The question for this entry: which of 9 crystals of space group Cm has a formation energy of −0.2422 eV/atom, within 0.0400 eV/atom? We calculate the formation energy with PBEsol in VASP, one candidate at a time. The table below lists the mean atomic mass of each candidate, which is already known.

```json
[
  {"candidate": "Ta2CrW3C6", "mean atomic mass (u)": 86.46},
  {"candidate": "Pb7Te3Se3S", "mean atomic mass (u)": 150.16},
  {"candidate": "In4BiSb3", "mean atomic mass (u)": 129.19},
  {"candidate": "Cd5PbTeSe2S3", "mean atomic mass (u)": 95.91},
  {"candidate": "Ti2TaN3", "mean atomic mass (u)": 53.12},
  {"candidate": "Cu5Ag4Sn2Sb", "mean atomic mass (u)": 92.37},
  {"candidate": "MgMnTeSe", "mean atomic mass (u)": 71.45},
  {"candidate": "Mg5CdTe5Se", "mean atomic mass (u)": 79.24},
  {"candidate": "Mg3Zn2Se2S3", "mean atomic mass (u)": 45.78}
]
```

To pick candidates we lean on earlier results for crystals of space group Cm: those with a higher mean atomic mass mostly have a higher formation energy. We start with Mg3Zn2Se2S3, which gives −1.0844 eV/atom. To bring the value up we choose a higher mean atomic mass: Cd5PbTeSe2S3 has 95.91 u and gives −0.4717 eV/atom. That is too low, so next we take a crystal with a higher mean atomic mass: In4BiSb3, whose mean atomic mass is 129.19 u. It gives −0.0283 eV/atom. End of search, three runs in total. To reach −0.2422 eV/atom, the crystal would need a mean atomic mass between 95.91 u and 129.19 u, as both the results and the search rule indicate. None of the remaining untried candidates lies there. The closest value we obtained was −0.0283 eV/atom, for In4BiSb3.